Band gap of SiC (zinc blende) as a function of shear strain between [110] and [001]

This entry tracks a search over shear strain between [110] and [001] for SiC (zinc blende). The target is a band gap of 2.28 eV within 0.01 eV, and each run uses DSH in VASP 6.6.1. Structures were relaxed beforehand with HSE06. Only 0, +1.5, +3 and +4.5 % are available as settings for the runs.

Run 1, at 0 %, comes out at 2.45 eV. With the starting run at the edge of the range and its value too high, all remaining candidates lie on one side. Result for +3 %: 2.28 eV. This meets the tolerance. Search finished.